## Selecting among films with (100) faces by ionisation energy

Among 14 films with (100) faces, the search looks for one with an ionisation energy of 5.273 eV, within 0.100 eV. Each candidate is calculated separately with PBE in VASP. For each candidate, the band gap is already known from earlier calculations:

```
candidate         crystal structure                     film  band gap (eV)
Zn2CdS3(100)                  I-4m2                    7.9 Å          1.964
Li2AgSb(100)                   Cmcm                    4.0 Å          0.196
SrZrO3(100)                    Pnma                    5.9 Å          3.248
MgSnO2(100)                  P4/nmm                    6.2 Å          1.935
Al3AsN2(100)                      –  10 Å, As at the surface          1.345
In2SeS(100)                  Pmn2_1                    4.1 Å          1.134
AlIn2As3(100)                 I-4m2                    8.5 Å          0.998
SiO2(100)                    rutile                   12.7 Å          4.552
Al3Ga2InSb6(100)                 C2                   20.0 Å          0.596
Sr4Bi2O(100)                 I4/mmm                    5.1 Å          0.558
Mg5Te3Se2(100)                 C2/m                    4.6 Å          1.367
BaZnPF(100)                  P4/nmm                    4.2 Å          1.222
LaAl2BiO6(100)                I-42m                    5.4 Å          3.353
Ga3As2N(100)                  I-4m2                    3.8 Å          0.237
```

In films with (100) faces, the ionisation energy is mostly higher when the band gap is larger, as earlier results show. The search uses this trend to pick candidates.

1. The search starts with Ga3As2N(100), which gives 4.675 eV.
2. Since the value is below the target, a crystal with a larger band gap is chosen next. This is AlIn2As3(100), at 0.998 eV, and it gives 4.987 eV.
3. The linear estimate from the last two results is a band gap of about 1.696 eV. The closest remaining candidate is MgSnO2(100), with 1.935 eV. It gives 5.500 eV.
4. A straight line through the last two results puts the target at a band gap of about 1.520 eV. Of the remaining candidates, Mg5Te3Se2(100) comes nearest, at 1.367 eV, and gives 5.329 eV.

That is within the tolerance, which ends the search with this crystal.